For ZnAlGaO4 (Imma), the aim is a minimum direct gap of 3.34 eV, within 0.04 eV, and the biaxial strain in the (100) plane needed for it is sought through calculations with LDA in CP2K. Runs could be performed at 0, +1.5, +3 and +4.5 % and at no other settings.

A first calculation at +4.5 % gives 2.56 eV. With the first run placed at the extreme end of the range and its result too low, the search could only move in one direction. +3 % was therefore tried next, giving 2.84 eV. A straight line through the last two runs reaches the target at about +0.3 %. The nearest available setting is 0 %, which gives 3.36 eV. The result falls within the tolerance, which concluded the search.